Finding the biaxial strain in the (110) plane that gives MoSi2 (I4/mmm) the wanted mean nearest-neighbour distance

This page tracks a search: what biaxial strain in the (110) plane brings the mean nearest-neighbour distance of MoSi2 (I4/mmm) to 2.616 Å, to within 0.001 Å? The calculations use PBE in Quantum ESPRESSO. Only -1.5, -0.75, 0, +0.75 and +1.5 % are available as settings for the runs.

Our first run uses 0 % and returns 2.603 Å.

The current value is too low. Physics tells us that stretching a crystal usually moves its atoms apart. On that basis we pick +0.75 % next and get 2.613 Å.

Since the last step helps but is too small, we go on to +1.5 % and obtain 2.616 Å.

That is close enough to the target of 2.616 Å, and the search ends.